The task is to pick, from 12 crystals of space group R3m, the one whose minimum optical phonon frequency is 119 cm⁻¹ within 3 cm⁻¹. We work through the candidates one by one, using PET-MAD-S 1.6 in UPET. Earlier calculations give the bulk modulus for every candidate, as shown in the following table.

```
candidate,bulk modulus (GPa)
Al2TeC,74.02
B4P3N,193.23
InBBiAs,59.14
Zr4Te3SeS4,37.59
TiSi4C5,197.25
TiWMoC2,243.04
GeSn5C4,106.09
CoPdSeO,142.07
TaSi4Ge4C,83.96
Al3Ga2Sb2As3,59.45
Tl3SbTe3,15.61
Si9Ge5,80.99
```

Earlier results tell us something helpful about crystals of space group R3m: those with a higher bulk modulus mostly have a higher minimum optical phonon frequency. We let this guide the search. Our first calculation is for Zr4Te3SeS4, with a result of 58 cm⁻¹. Since the value falls short, we look for a higher bulk modulus. CoPdSeO has 142.07 GPa, and its result is 97 cm⁻¹. If the bulk modulus and the result were linked by a straight line, the target would sit at about 201.01 GPa. We choose TiSi4C5, whose bulk modulus of 197.25 GPa is closest, and get 122 cm⁻¹. The search ends with TiSi4C5, at 122 cm⁻¹. That meets the target, and it needed three runs.